# Finding the biaxial strain in the (110) plane that gives BaTiO3 (cubic perovskite) a chosen mean nearest-neighbour distance

I tried to determine the biaxial strain in the (110) plane at which BaTiO3 (cubic perovskite) reaches a mean nearest-neighbour distance of 2.1763 Å, allowing a deviation of 0.0020 Å. All runs were done with PBE in ABINIT 10.8.3. The settings available to me were -3, -1.5, 0, +1.5 and +3 %, and no others.

The first calculation was at −1.5 %, and the result was 2.1520 Å. The value so far was too low. Since stretching a crystal usually moves its atoms apart, I moved to +1.5 %, which gave 2.1806 Å.

The target lay between the results at −1.5 % and +1.5 %, so I tried 0 %, which lies between them. It gave 2.1750 Å. The result is within the tolerance, which ended the search after three runs. If I interpolate between the runs, exactly 2.1763 Å would be reached at about +0.35 %.